Here the goal is a volume per atom of 16.142 Å³ for V2RuWO10 (Pmn2_1), to within 0.020 Å³, by adjusting the biaxial strain in the (001) plane. I did the calculations with PBE in the unnamed plane-wave code. For this I'm restricted to runs at 0, +1, +2 and +3 %.

My first run was at 0 %, which gives 15.930 Å³. The result so far is too low, and stretching a crystal usually gives it more volume. That points to +1 %, and the run there gave 16.040 Å³. From a linear estimate on the last two runs, the target should be at about +1.9 %. I went with +2 %, the nearest option, and it gives 16.147 Å³. That falls inside the tolerance, and the search took three runs in total.